Which of 11 crystals that contain lanthanum has a band gap of 3.52 eV, within 0.20 eV? The band gap is calculated with r2SCAN+D3(BJ)-ATM in the unnamed plane-wave code, one candidate at a time.

Earlier calculations provide the volume per atom listed below for each candidate.

| candidate | volume per atom (Å³) |
|---|---|
| La6MgAl (P4/mmm) | 31.707 |
| LaCuO2 (P6_3/mmc) | 17.961 |
| La4N2O3 (Pnnm) | 17.380 |
| LaAuGe (P6_3mc) | 23.613 |
| LaLuAl2O6 (P4/mmm) | 10.249 |
| LaAlO3 (R-3c) | 10.831 |
| LaRu4P12 (Im-3) | 15.391 |
| LaSe (rock salt) | 28.117 |
| Ba2LaRuO6 (P-1) | 15.586 |
| K2La2ZrSn3O12 (I4mm) | 13.480 |
| Ba2LaTaO6 (R-3) | 16.091 |

Earlier results for crystals that contain lanthanum show that a larger volume per atom mostly goes with a smaller band gap. This guides the choice of candidates.

1. Starting with LaRu4P12 gives a band gap of 0.00 eV.
2. The value falls short of the target, so the next candidate has a smaller volume per atom. LaAlO3, at 10.831 Å³, gives 4.38 eV.
3. Too high. Next is a crystal with a larger volume per atom: K2La2ZrSn3O12, at 13.480 Å³. It gives 3.62 eV.

This is within the tolerance, and the search stops at this crystal after three runs.